Searching crystals that contain oxygen for a wanted maximum zone-centre phonon frequency without LO shift

Which of 13 crystals that contain oxygen has a maximum zone-centre phonon frequency without LO shift of 898.3 cm⁻¹, within 20.0 cm⁻¹? The maximum zone-centre phonon frequency without LO shift is calculated with MACE-MPA-0+D3(BJ) in MACE, one candidate at a time. For every candidate, the mean atomic mass is already available:

| candidate | structure | mean atomic mass (u) |
|---|---|---|
| ZrGeO4 | P-4m2 | 37.98 |
| SrZr2PbO6 | Pmm2 | 57.33 |
| Mg4NbAlO8 | I-4 | 24.65 |
| Si3SnO8 | P3m1 | 27.58 |
| Li2TaNbO6 | P4/mmm | 38.37 |
| ZnSnO3 | P2/c | 46.42 |
| HfTiPb2O6 | Pmm2 | 73.68 |
| Na2BiSbO4 | C2 | 55.09 |
| RbLiTaNbO6 | R3m | 46.23 |
| Cs3AgO | P6_3/mmc | 104.52 |
| ScGaIn2O6 | R3 | 44.03 |
| ZnPb3O4 | P4mm | 93.87 |
| Ti2AlCuO6 | R3 | 28.23 |

Earlier results for crystals that contain oxygen show that those with a higher mean atomic mass mostly have a lower maximum zone-centre phonon frequency without LO shift, and this guides the choice.

1. The first candidate is Si3SnO8, with a maximum zone-centre phonon frequency without LO shift of 1205.0 cm⁻¹.
2. Since the result is too high, we pick a crystal with a higher mean atomic mass, namely Na2BiSbO4 (55.09 u), and get 540.8 cm⁻¹.
3. The last two results, joined by a straight line, point to a mean atomic mass of about 40.28 u. Of those left, Li2TaNbO6 with 38.37 u is nearest. It yields 914.0 cm⁻¹.

This crystal matches the target of 898.3 cm⁻¹ within the tolerance, so it is the one we were looking for.